# Determination of the share of Sn replaced by Zr giving a set lattice parameter c for SnO2 (P4_2/nmc)

We seek the share of Sn replaced by Zr that brings the lattice parameter c of SnO2 (P4_2/nmc) to 5.33 Å, within 0.01 Å, using MACE-MPA-0 calculations in MACE. Runs can be made only at 0, 25, 50, 75 and 100 %.

Run 1 (100 %): 5.31 Å. The starting setting was at one end of the range, and it fell short. Hence only settings on the opposite side are left, and 75 % is tried next, giving 5.33 Å. The result lies within the tolerance around the target 5.33 Å. The search stops after two runs.